This search asks at which strain along [1-100] under uniaxial stress the density of V2InC (P6_3/mmc) reaches 6.921 g/cm³, within 0.009 g/cm³. PBE calculations in CP2K 2026.2 answer it. Runs exist only at the following settings: -1.5, 0, +1.5 and +3 %.

The first run, at 0 %, gives 7.047 g/cm³. Because the value is too high and stretching a crystal usually lowers its density, the search chooses +1.5 % next. That run returns 6.988 g/cm³.

A straight line through the last two runs reaches the target at about +3.2 %. The nearest available setting is +3 %, which gives 6.927 g/cm³. The result is close enough to the target, and no further run is needed.